## A target formation energy among crystals that contain lanthanum

We search among 13 crystals that contain lanthanum for one with a formation energy of -3.460 eV/atom within 0.100 eV/atom, computing one candidate at a time with PBEsol in VASP.

The following table gives the volume per atom of the candidates, as obtained in earlier calculations.

```
candidate    structure  volume per atom (Å³)
CaLa2TiO6       P2_1/c                13.345
LaTlHg2        Heusler                25.603
LaSb3O8             Cm                13.253
La2Ti3CoO10      I-4m2                12.036
LaNi3Cu2        P6/mmm                14.172
LiLaPbP2          Pmmm                21.257
La3Sc3Tl2C2      P-4m2                22.647
LaYAl2O6          Imm2                10.472
LaZnRu2       P6_3/mmc                17.599
La2CuS4         I4/mmm                20.963
La2CdS4         spinel                27.956
SrLa3Bi2          Immm                33.706
NaLaZr2O6           Cm                13.899
```

Earlier results for crystals that contain lanthanum show that those with a larger volume per atom mostly have a higher formation energy. This guides the choice of the next candidate. Candidate one is LiLaPbP2, which yields -0.751 eV/atom. To lower the result, we pick LaYAl2O6, whose volume per atom is smaller at 10.472 Å³. The calculation gives -3.438 eV/atom. With its value inside the tolerance around the target of -3.460 eV/atom, this crystal completes the search after two runs.